The aim is to find, among 10 crystals of space group Fm-3m, a crystal whose maximum zone-centre phonon frequency without LO shift is 749 cm⁻¹ to within 30 cm⁻¹. Candidates are calculated one after another using PBEsol in VASP.

Earlier calculations provide the mean nearest-neighbour distance for every candidate, as given in the following table.

| candidate | mean nearest-neighbour distance (Å) |
|---|---|
| Sr2ZrPbO6 | 2.2397 |
| Na2PtI6 | 2.9251 |
| SnF3 | 2.0388 |
| Sr2SiGeO6 | 1.9913 |
| Cs2WCl6 | 2.6366 |
| K2LuCuI6 | 3.0589 |
| Cs2VPbI6 | 3.1064 |
| Ba2SrSO6 | 2.0025 |
| V3Si | 2.5384 |
| K2TaBiO6 | 2.1723 |

The selection is guided by a trend seen in earlier results for crystals of space group Fm-3m: those with a larger mean nearest-neighbour distance tend to have a lower maximum zone-centre phonon frequency without LO shift.

1. The first result, for Cs2WCl6, is 341 cm⁻¹.
2. Since the value falls short of the target, the next candidate has a smaller mean nearest-neighbour distance. This is Sr2SiGeO6 (1.9913 Å), which yields 808 cm⁻¹.
3. A linear estimate places the target at a mean nearest-neighbour distance of about 2.0728 Å. The closest remaining choice, SnF3 with 2.0388 Å, returns 530 cm⁻¹.
4. The value lies below the target. Moving to a smaller mean nearest-neighbour distance, the next choice is Ba2SrSO6 (mean nearest-neighbour distance: 2.0025 Å), with the result 742 cm⁻¹.

This candidate satisfies the target within the tolerance, which completes the search after four runs.